Which biaxial strain in the (001) plane brings the volume per atom of BaZrO3 (cubic perovskite) to 14.758 Å³, within 0.030 Å³? Calculations with rigid-ion Morse in LAMMPS can answer this. Please keep in mind that only -2.25, -1.5, -0.75 and 0 % can be computed. Intermediate settings are not accessible.

At -2.25 %, the calculation gives 14.272 Å³. Because stretching a crystal usually gives it more volume, and the current value is too low, the appropriate next step is -0.75 %. The run there gives 14.607 Å³. A straight line through the last two runs reaches the target at about -0.07 %. The nearest available setting is 0 %, which gave 14.778 Å³. With the result inside the tolerance, the search stops at this point.